Using the unnamed code at the PBEsol level, we looked for a crystal among 8 crystals of space group I4/mmm that contain antimony whose elastic constant C33 is 21.8 GPa, within 4.0 GPa, one calculation at a time.

The table gives the mean nearest-neighbour distance of each candidate, taken from earlier calculations.

```
candidate,mean nearest-neighbour distance (Å)
SrCaSb,3.308
K5Ba2Sb3,3.576
K5Sr2Sb3,3.508
Ba8Sb4H2O,2.901
Al3Sb,2.927
InAu4Sn2Sb,2.802
Ca4Sb2O,2.655
La2Sb,3.276
```

For crystals of space group I4/mmm that contain antimony, earlier results show that a larger mean nearest-neighbour distance mostly goes with a lower elastic constant C33. The choice of candidate follows this.

The search starts with K5Sr2Sb3, giving 26.4 GPa. Too high. A larger mean nearest-neighbour distance should help, so K5Ba2Sb3 (3.576 Å) comes next, giving 22.9 GPa. This is the crystal sought, so the search ends here.